Among 11 crystals of space group C2, which one has a density close to 8.9 g/cm³? We accept anything within 0.3 g/cm³. Each run is a PBE calculation in VASP 6.6.1.

The mean atomic mass is available for all candidates. Here are the values:

| candidate | mean atomic mass (u) |
|---|---|
| Cu4SiCO6 | 33 |
| Li4SiCO6 | 14 |
| AuB3O6 | 33 |
| Co4SiGe7 | 64 |
| Mg2C2S3O3 | 22 |
| HfSiGe2O8 | 40 |
| Hf2Nb4C5 | 72 |
| HfSi2O6 | 37 |
| In2CuAgSe2S2 | 78 |
| Hf3GeO8 | 61 |
| Nb3WSi2 | 86 |

Among crystals of space group C2, earlier results link the two properties. A higher mean atomic mass mostly comes with a higher density. That guides the next choice.

Take Li4SiCO6 first. It gives 2.1 g/cm³. Too low. We move to In2CuAgSe2S2, whose mean atomic mass is higher at 78 u. That gives 5.1 g/cm³. We fell short. So we pick Nb3WSi2, which has a higher mean atomic mass of 86 u. The result is 9.0 g/cm³. That does it. Nb3WSi2 gives 9.0 g/cm³, which counts as 8.9 g/cm³. We needed three runs.